This study searches 13 crystals of three elements for an effective electron mass of 0.21 mₑ within 0.03 mₑ. Each candidate is evaluated in turn with PBEsol as implemented in VASP 6.6.1. Previously computed values of the minimum direct gap are collected for all candidates in the following table.

| candidate | minimum direct gap (eV) |
|---|---|
| Sc2AlN3 (Imm2) | 2.46 |
| Cs3As5O9 (P31m) | 3.13 |
| Y3AlN4 (Cm) | 1.74 |
| B3PN2 (I-4m2) | 1.46 |
| LiYS2 (I-42d) | 3.02 |
| Na4TeO5 (P-1) | 2.24 |
| TiOsTe (half-Heusler) | 0.60 |
| Ga5SbP4 (I-4m2) | 0.68 |
| CsAuTe (Pmma) | 1.04 |
| MgNb2O6 (P4_2/mnm) | 2.27 |
| Ca2PbO4 (Pbam) | 1.77 |
| Al4Sb3P (P-43m) | 0.87 |
| AlGaO3 (I4/mcm) | 0.55 |

Previous results for crystals of three elements reveal a positive correlation: those with a larger minimum direct gap mostly exhibit a larger effective electron mass. This informs the order of evaluation.

1. For the first candidate, Y3AlN4, the calculated effective electron mass is 0.31 mₑ.
2. As this exceeds the target, a crystal with a smaller minimum direct gap is chosen next: B3PN2, with 1.46 eV, which gives 0.41 mₑ.
3. For B3PN2, the value departed from the target rather than approaching it, which shows that the minimum direct gap is not the sole factor. Further candidates are considered. With the value too high, a smaller minimum direct gap is sought, and Al4Sb3P (0.87 eV) is selected. It returns 0.20 mₑ.

Agreement with 0.21 mₑ is achieved within the tolerance, identifying this crystal as the one sought.